### A search over biaxial strain in the (0001) plane for the wanted density of AlSb (wurtzite)

Which biaxial strain in the (0001) plane brings the density of AlSb (wurtzite) to 4.055 g/cm³? We accept anything within 0.008 g/cm³. To find out, we run PBE in GPAW 26.7.0. Nothing between the listed points is computed. The available settings are 0, +0.8, +1.6 and +2.4 %.

First try: 0 %. That gives 4.111 g/cm³. The value came out too high. What we know is that stretching a crystal usually lowers its density. So +0.8 % is the sensible next step. It gives 4.059 g/cm³. This meets the target 4.055 g/cm³ within the tolerance. No more runs are needed.